**Finding the pressure that gives HgH4C3I2N (P-1) the wanted lattice parameter c**

The goal is a lattice parameter c of 10.41 Å for HgH4C3I2N (P-1), within 0.05 Å. We change the pressure and calculate the lattice parameter c with PET-OMat-S+D3(BJ), using UPET. You can run the calculation at 0, 2, 4 and 8 GPa, but at no other setting.

Run 1 is at 0 GPa. We get 10.92 Å. The current value is too high. Because pressure usually shortens the lattice parameters, the next setting is 2 GPa. This run gives 10.61 Å. From the last two runs, a straight line points to about 3.3 GPa. We use 4 GPa, the nearest available setting. The result is 10.51 Å. That was the right direction, but we are not there yet. Next we run at 8 GPa. It gives 10.26 Å. We stop here. The target of 10.41 Å lies between the values from 4 GPa and 8 GPa, and no setting lies between them. Both values are outside the tolerance. 4 GPa comes closest with 10.51 Å. Interpolation gives an estimate of about 5.6 GPa.